Target volume per atom for BaTiS3 (P6_3/mmc): search over strain along [1-100] under uniaxial stress

Goal: a volume per atom of 23.637 Å³ for BaTiS3 (P6_3/mmc), within 0.010 Å³, by varying the strain along [1-100] under uniaxial stress. All runs use PBE in CP2K 2026.2. Calculations can be run at -1, -0.5, 0, +0.5 and +1 % and at no other settings.

The first run, at +0.5 %, gives 23.826 Å³. The current value is too high. Since stretching a crystal usually gives it more volume, the next run uses 0 %, which gives 23.761 Å³. The last two runs give a linear estimate of about -0.95 %, so the next run is at -1 %, the nearest available setting. It gives 23.634 Å³. This is within the tolerance, so the search ends.